Among 13 crystals that contain strontium, which has an effective hole mass of 1.307 mₑ? We accept a deviation of 0.060 mₑ. The effective hole mass comes from LDA calculations in SIESTA 5.4.2, one candidate at a time. All crystal structures had been relaxed with PBEsol before these calculations. The table below shows the minimum direct gap of each candidate, as found in earlier calculations.

| candidate | minimum direct gap (eV) |
|---|---|
| SrF2 (Pnma) | 6.995 |
| Sr2ZrGeO6 (Amm2) | 2.552 |
| SrTiAl2O6 (P4/mmm) | 0.883 |
| Sr5As3H (P6_3/mcm) | 0.526 |
| Sr2HfTiO6 (Amm2) | 2.935 |
| Sr2HfTiO6 (I4/m) | 2.726 |
| SrHfTiPbO6 (Pmmm) | 2.370 |
| Sr2YInSe5 (Cmc2_1) | 1.202 |
| SrHfAl2O6 (P4/mmm) | 2.709 |
| SrZrAl2O6 (P4/mmm) | 2.304 |
| Sr2NbGaO6 (P4/mmm) | 1.403 |
| SrHf2SnO6 (P4/mmm) | 2.825 |
| SrAgAs (P4_2/mmc) | 0.745 |

For crystals that contain strontium, earlier results show that a larger minimum direct gap mostly goes with a larger effective hole mass. This guides the choice.

The first calculation, for SrZrAl2O6, gives an effective hole mass of 0.769 mₑ.

The result falls short of the target, so a larger minimum direct gap is needed. Sr2HfTiO6 (Amm2) has 2.935 eV and gives 1.338 mₑ.

The target was 1.307 mₑ, and this crystal meets it. We stop after two runs.